Protocol: the share of As replaced by P needed for a target mean nearest-neighbour distance of AlAs (rock salt)

I want to find the share of As replaced by P at which AlAs (rock salt) has a mean nearest-neighbour distance of 2.557 Å, within 0.005 Å. For this, I run PBEsol calculations in VASP 6.6.1. I can run the calculations only at the following settings: 0, 25, 50, 75 and 100 %.

Run 1 is at 25 %. It gives 2.600 Å. The result exceeds the target. To see which way to move, I make a second run at 50 %, which gives 2.571 Å. I continue further in the same direction, to 75 %. The result is 2.545 Å. No available setting meets the tolerance. The target of 2.557 Å lies between the results for 50 % and 75 %, which are neighbouring settings, but neither result is close enough. The closer of the two is 75 %, at 2.545 Å. A straight line between the two results reaches 2.557 Å at about 63 %.